A search of crystals that contain silicon for a given band gap

We look for a band gap of 3.88 eV, within 0.20 eV, among 11 crystals that contain silicon. Each candidate gets its own revTPSS calculation in VASP. Before these calculations, the structures had been relaxed with PBE.

The following table gives the mean atomic mass, known in advance, for all candidates:

```
candidate   structure  mean atomic mass (u)
Sc2Si2O7         C2/m                  23.5
VSi2BiS2         P4mm                  63.4
WMoSi2Ge2          Cm                  80.2
Ni2SiGe        Pmc2_1                  54.5
SiO2           rutile                  20.0
Si3CO8           Cmmm                  18.7
Ti2Ni2SiGe     Pmn2_1                  52.3
Si3Ge            C2/m                  39.2
NiRuSiGe         P4mm                  65.1
SiGe2PbO8          C2                  42.4
Si3GeO8          Cmmm                  23.7
```

Among crystals that contain silicon, those with a higher mean atomic mass mostly have a smaller band gap. We use this trend to choose the next candidate.

We start with Sc2Si2O7, which gives 4.54 eV. Since the result is too high, the next choice is Si3GeO8, with a higher mean atomic mass of 23.7 u. The calculation gives 3.77 eV. This is within the tolerance. The search is complete.